**Finding a crystal with a target density among crystals of two elements**

Among 16 crystals of two elements, which has a density of 9.44 g/cm³, within 0.30 g/cm³? To find out, we calculated the density of one candidate at a time with PBEsol+D3 in VASP. The following table gives the known mean atomic mass of each candidate.

```
candidate	structure	mean atomic mass (u)
MoSe2	P6_3/mmc	85
Cu2O	Pn-3m	48
TaS2	P6_3/mmc	82
WC	WC type	98
LaRu2	cubic Laves	114
ZnSe	zinc blende	72
GaP	zinc blende	50
ScAl3	Cu3Au type	31
Mg3Sb2	P-3m1	63
CaO	I4_1md	28
InAs	zinc blende	95
Li2Se	antifluorite	31
TaSe2	CdI2 type	113
KCl	CsCl type	37
SiC	P6_3mc	20
TiSi2	Fddd	35
```

Among crystals of two elements, a higher mean atomic mass mostly goes with a higher density, according to earlier results. This guides which candidate to try next.

1. The search begins with InAs. Its density is 5.69 g/cm³.
2. This is below the target, so we turned to LaRu2, whose mean atomic mass of 114 u is higher. Its result is 10.66 g/cm³.
3. A straight line through the last two results puts the target at a mean atomic mass of about 109 u. Of the candidates left, TaSe2 comes nearest (113 u), and it gives 9.24 g/cm³.

This crystal is the one we were looking for, and the search ends here.